**Finding the biaxial strain in the (0001) plane at which Sc4InN5 (R-3m) attains a chosen density**

The aim here is to find at which biaxial strain in the (0001) plane the density of Sc4InN5 (R-3m) comes to 5.34 g/cm³, within 0.01 g/cm³. I answer this with PBEsol calculations in VASP. Calculations can be carried out only at the following settings: -1.6, -0.8, 0, +0.8 and +1.6 %.

I started the search at +1.6 %, which gave 5.16 g/cm³. It is known that stretching a crystal usually lowers its density. As my value so far was too low, I moved to +0.8 %, where the calculation gave 5.22 g/cm³.

The last two runs, joined by a straight line, point to about -0.80 %. At -0.8 %, the closest available setting, I obtained 5.34 g/cm³. This lies within the tolerance around the target of 5.34 g/cm³, so I ended the search after three runs.

The complete sequence of runs described above is listed in the following table.

\begin{tabular}{lr}
\hline
strain (\%) & density (g/cm³) \\
\hline
1.6 & 5.16 \\
0.8 & 5.22 \\
-0.8 & 5.34 \\
\hline
\end{tabular}